Target: an elastic constant C11 of 163.99 GPa within 20.00 GPa. Candidates: 11 crystals that contain zirconium. Calculations: optB88-vdW, SIESTA, one at a time.

For each candidate, the mean nearest-neighbour distance is already available from earlier calculations:

<table>
<tr><th>candidate</th><th>mean nearest-neighbour distance (Å)</th></tr>
<tr><td>Ba2ZrPbO6 (Fm-3m)</td><td>2.29</td></tr>
<tr><td>ZrTiN2 (P4/mmm)</td><td>2.22</td></tr>
<tr><td>ZrSe2 (fluorite)</td><td>2.86</td></tr>
<tr><td>ZrS2 (fluorite)</td><td>2.72</td></tr>
<tr><td>ZrSeS (P3m1)</td><td>2.62</td></tr>
<tr><td>ZrO2 (P4_2/mnm)</td><td>2.11</td></tr>
<tr><td>ZrO2 (P4_2/nmc)</td><td>2.09</td></tr>
<tr><td>ZrS2 (P6_3mc)</td><td>2.58</td></tr>
<tr><td>ZrN (rock salt)</td><td>2.30</td></tr>
<tr><td>ZrHfN2 (P4/mmm)</td><td>2.29</td></tr>
<tr><td>ZrO2 (fluorite)</td><td>2.22</td></tr>
</table>

Trend for crystals that contain zirconium from earlier results: larger mean nearest-neighbour distance, mostly lower elastic constant C11. The candidates are chosen accordingly.

Starting with ZrHfN2, the elastic constant C11 comes out as 440.26 GPa. Above the target, so the choice moves to a larger mean nearest-neighbour distance. ZrS2 (fluorite) (2.72 Å) gives 213.00 GPa. A straight line through the last two results puts the target at a mean nearest-neighbour distance of about 2.81 Å. Nearest among those left: ZrSe2 (2.86 Å), which gives 166.44 GPa. This crystal is the one sought, and the search ends.